## Search over pressure for the target band gap of Zr2SiGeO8 (R3m)

Runs with HSE06@PBE in GPAW determine at which pressure the band gap of Zr2SiGeO8 (R3m) equals 6.29 eV, within 0.01 eV. A relaxation with PBE precedes these calculations and supplies the crystal structures. For this question, the workflow performs runs at 0, 1.5, 3 and 6 GPa and at no intermediate setting.

A first run at 0 GPa returns 6.25 eV. Because the first run already sits at an extreme setting and its value is too low, the search can only move in one direction. The next run takes 1.5 GPa and yields 6.29 eV. This lies within the tolerance of the target, so the search ends here.